Tuning the density of Zn4CdSe3S2 (R3m) through the biaxial strain in the (0001) plane

The aim of this part of the work was to locate the biaxial strain in the (0001) plane for which the density of Zn4CdSe3S2 (R3m) equals 4.66 g/cm³ within a tolerance of 0.02 g/cm³. The calculations were carried out with PET-OMat-S in UPET. Since runs are possible only at -2.4, -1.2, 0, +1.2 and +2.4 %, the answer is restricted to these values.

At 0 %, the initial run gives 4.79 g/cm³. It is known that stretching a crystal usually lowers its density. As the current result was too high, this pointed to +2.4 % as the next setting, and the run there gave 4.63 g/cm³.

As the target is bracketed by 0 % and +2.4 %, we next calculated at +1.2 %, which lies between them, and found 4.71 g/cm³. The search closed without success. Of the two adjacent settings +1.2 % and +2.4 %, whose results enclose the target of 4.66 g/cm³, +2.4 % comes nearer with 4.63 g/cm³, but still lies outside the tolerance, as does the other. Interpolating linearly between them gives about +1.9 % for the target.

For completeness, every run discussed in this section is collected in the following table, arranged in the order in which it was carried out.

```
strain (%)  density (g/cm³)
0                      4.79
2.4                    4.63
1.2                    4.71
```